# Locating a prescribed Fermi velocity within crystals that contain manganese

Among 13 crystals that contain manganese, one with a Fermi velocity of 7.0 ×10⁵ m/s, within 0.2 ×10⁵ m/s, is wanted. Calculations with r2SCAN in VASP 6.6.1 treat one candidate at a time. The mean nearest-neighbour distance of each candidate has been calculated before. The table that follows reports these results.

```json
[
  {"candidate": "MnAg3 (Cu3Au type)", "mean nearest-neighbour distance (Å)": 2.8929},
  {"candidate": "MnCo2Si (Heusler)", "mean nearest-neighbour distance (Å)": 2.4186},
  {"candidate": "MnAlRu2 (Heusler)", "mean nearest-neighbour distance (Å)": 2.5771},
  {"candidate": "HfVMnOs (F-43m)", "mean nearest-neighbour distance (Å)": 2.6612},
  {"candidate": "MnP (NiAs type)", "mean nearest-neighbour distance (Å)": 2.4124},
  {"candidate": "MnPd (CsCl type)", "mean nearest-neighbour distance (Å)": 2.6923},
  {"candidate": "MnAg2Sn (Heusler)", "mean nearest-neighbour distance (Å)": 2.8847},
  {"candidate": "MnGaPd2 (Heusler)", "mean nearest-neighbour distance (Å)": 2.6697},
  {"candidate": "MnNiRhPb (F-43m)", "mean nearest-neighbour distance (Å)": 2.7212},
  {"candidate": "MnNi2Hg (Heusler)", "mean nearest-neighbour distance (Å)": 2.6192},
  {"candidate": "MnIr (Cmmm)", "mean nearest-neighbour distance (Å)": 2.5936},
  {"candidate": "MnAu3 (Cu3Au type)", "mean nearest-neighbour distance (Å)": 2.8964},
  {"candidate": "MnAl2 (P4/mmm)", "mean nearest-neighbour distance (Å)": 2.5213}
]
```

For crystals that contain manganese, previous results link the two properties. A larger mean nearest-neighbour distance usually comes with a higher Fermi velocity. This guides the choice.

The first candidate is MnAu3. Its Fermi velocity comes out as 9.0 ×10⁵ m/s. This is too high, so a crystal with a smaller mean nearest-neighbour distance comes next. It is MnPd, with a mean nearest-neighbour distance of 2.6923 Å, and it gives 7.0 ×10⁵ m/s. This value is close enough to the target of 7.0 ×10⁵ m/s. The search among the crystals ends here.